# Choice of pressure for a target shortest interatomic distance in CsGeBr3 (cubic perovskite)

I ask at which pressure the shortest interatomic distance of CsGeBr3 (cubic perovskite) reaches 2.581 Å, within 0.030 Å, and answer it with r2SCAN calculations in the unnamed code. For this question I am restricted to runs at -1, 0, 1.8, 4.2, 9, 18, 30, 45 and 60 GPa.

Beginning with 0 GPa, I get 2.772 Å. I next try 4.2 GPa, because the current value is too high and pressure usually brings the atoms closer together. The run gives 2.661 Å. Drawing a straight line through the two latest results, I expect the target at roughly 7.2 GPa. The nearest setting I can use is 9 GPa. It gives 2.581 Å. This meets the target of 2.581 Å within the tolerance, so no further run is needed.